## Finding the pressure that gives VBiSe4 (Cm) a target lattice parameter a

For VBiSe4 (Cm), the lattice parameter a should come to 11.5272 Å, within 0.0100 Å. Calculations with LDA in CP2K determine the pressure needed. Calculations are available only at the following settings: 0, 0.5, 1 and 2 GPa.

We start at 0.5 GPa and obtain 11.6719 Å.
So far the result is too high. It is known that pressure usually shortens the lattice parameters. The search therefore continues with 2 GPa and obtains 11.5226 Å.
The search is complete, since the result now meets the target of 11.5272 Å within the tolerance. It used two runs.